For ReMoS4 (P-6m2), the question is which pressure gives a density of states near the Fermi level of 0.48 states/eV per atom within 0.01 states/eV per atom. Each run is a PBE+D3(BJ) calculation in GPAW 26.7.0. The entries for this crystal cover 0, 1, 2 and 4 GPa and no other settings.

Starting at 2 GPa, the run gives 0.51 states/eV per atom. This is too high, and one run does not show which way to go, so a second run is made at 4 GPa. It gives 0.48 states/eV per atom. This is within the tolerance of the target, and the search ends after two runs.